We ask at which pressure the density of Mg2TiGeO6 (R3) reaches 4.59 g/cm³ within 0.02 g/cm³, and answer this with PBEsol calculations in VASP 6.6.1. We compute this quantity only at 0, 5, 10, 15 and 20 GPa.

The search begins at 20 GPa, which yields 4.84 g/cm³. Because pressure raises the density and the present value is too high, we choose 15 GPa as the next setting. It gives 4.74 g/cm³. Moving further, to 5 GPa, gives 4.52 g/cm³, as the previous step went the right way but stopped short of the target. The straight line through the two most recent points crosses the target at roughly 8.2 GPa. Running at 10 GPa, as close as the settings allow, gives 4.63 g/cm³. Between 5 GPa and 10 GPa, two adjacent settings, the result passes through the target of 4.59 g/cm³ without either run landing within the tolerance. The better of the two is 10 GPa, at 4.63 g/cm³. A linear estimate puts the crossing at roughly 8.2 GPa.

We summarize all of these runs below, in the order in which they were made.

| pressure (GPa) | density (g/cm³) |
|---|---|
| 20 | 4.84 |
| 15 | 4.74 |
| 5 | 4.52 |
| 10 | 4.63 |